We seek the strain along the line at right angles to a shortest lattice vector under uniaxial stress at which Al4TeSe2S (single layer) has a minimum direct gap of 3.028 eV, within 0.009 eV. The calculations use PBE0@PBE in GPAW. A separate relaxation with PBEsol gave the crystal structures. Only the following settings can be computed: 0, +1, +2 and +4 %.

We start at 0 %. The result is 2.857 eV. An extreme setting was tried first. The value there is too low. Only one direction is left open. Setting +1 % is run next. It yields 2.902 eV. Draw a straight line through the last two points. It meets the target near +3.8 %. At +4 %, the closest setting, we get 3.031 eV. This is within the tolerance. The search ends.